Which pressure gives GaCu3N (Pm-3m) a change in volume per atom of -5.488 %, within 0.200 %? Runs with PBE in the unnamed code are used to find it. Runs are available only at 2.5, 5, 7.5 and 10 GPa.

Run one is at 10 GPa and gives -6.867 %. The starting setting was the most extreme one available. Its value fell short of the target. Settings on the far side do not exist, so the search moved the other way. With 5 GPa, the value is -3.777 %.

From a straight line through the last two runs, the target lies at about 7.8 GPa. At 7.5 GPa, the nearest setting, the result is -5.392 %. The target of -5.488 % is reached within the tolerance. The search ends here after three runs.